The question is at which pressure the mean nearest-neighbour distance of RuGe (P2_13) reaches 2.446 Å, within 0.001 Å. It is answered by r2SCAN calculations in GPAW. No settings other than 0, 2, 4 and 8 GPa are accessible for the runs.

At 0 GPa, a value of 2.450 Å is found in the first run. It is known that pressure usually brings the atoms closer together. With the current value too high, the search was therefore moved to 2 GPa, which gave 2.446 Å. The target of 2.446 Å is reached within the tolerance. No further settings were tried.